Target electron affinity within a set of single layers that contain tellurium

This section searches 13 single layers that contain tellurium for one with an electron affinity of 4.879 eV within 0.040 eV. Each candidate's electron affinity is calculated in turn with PBEsol, using GPAW. The geometries used here are not relaxed with the same method as the properties. They come from an earlier relaxation with PBE. The band gap of each candidate is known from earlier calculations and is listed below.

```json
[
  {"candidate": "GaSb3Te4Se2", "band gap (eV)": 0.56},
  {"candidate": "In6TeSe3S2", "band gap (eV)": 1.35},
  {"candidate": "ScBi2SbTe4Se2", "band gap (eV)": 0.93},
  {"candidate": "MnBiSbTe4", "band gap (eV)": 0.49},
  {"candidate": "ZrHfSiGeTe8", "band gap (eV)": 0.71},
  {"candidate": "GeSb2Te4", "band gap (eV)": 0.82},
  {"candidate": "ScSbTe3", "band gap (eV)": 0.48},
  {"candidate": "Sc3SbTe6", "band gap (eV)": 0.52},
  {"candidate": "SnBi2Te4", "band gap (eV)": 0.68},
  {"candidate": "In2BiSbTe6", "band gap (eV)": 0.19},
  {"candidate": "GeTe", "band gap (eV)": 0.91},
  {"candidate": "Bi4Te3Se3", "band gap (eV)": 0.78},
  {"candidate": "Sb4Te2Se3S", "band gap (eV)": 0.41}
]
```

For single layers that contain tellurium, previous results indicate that the electron affinity is mostly smaller where the band gap is larger, and the search makes use of this. Starting with ScBi2SbTe4Se2 gives an electron affinity of 4.372 eV. The result lies below the target. The next choice, SnBi2Te4, has a smaller band gap of 0.68 eV and gives 4.515 eV. This is too low, so a crystal with a smaller band gap comes next: ScSbTe3, whose band gap is 0.48 eV. It gives 4.882 eV. The result is within tolerance of the target, which identifies this as the crystal sought.